## Searching crystals of two elements for a target band gap

Candidates from a set of 14 crystals of two elements are calculated one at a time with PBE0 in VASP 6.6.1, until one shows a band gap of 6.01 eV within 0.20 eV. We use crystal structures that were previously relaxed with PBE.

For every candidate, the mean atomic mass is already known and appears in the following table.

```
candidate    structure  mean atomic mass (u)
Si5Ge3           P-43m                    45
GeO2            P6_222                    35
Si3Ge               Cm                    39
SiGe       zinc blende                    50
Sc2S3             C2/m                    37
AlSb          wurtzite                    74
BaI2              Pnma                   130
Si3Sn            P-4m2                    51
TiO2          I4_1/amd                    27
CO2           P4_32_12                    15
GaN          rock salt                    42
HgTe          wurtzite                   164
AlN           wurtzite                    20
MgSe       zinc blende                    52
```

For crystals of two elements, earlier results link a higher mean atomic mass to a smaller band gap in most cases, which directs the search. Starting with Si3Sn, we find a band gap of 1.44 eV. To bring the value up, we select CO2, whose mean atomic mass of 15 u is lower, and obtain 9.64 eV. Since the result is too high, the next candidate has a higher mean atomic mass. For SiGe (50 u), we obtain 1.84 eV. The value falls short of the target, and we choose AlN, whose mean atomic mass is lower at 20 u. It gives 6.11 eV. This crystal meets the requirement, and no further candidates need checking.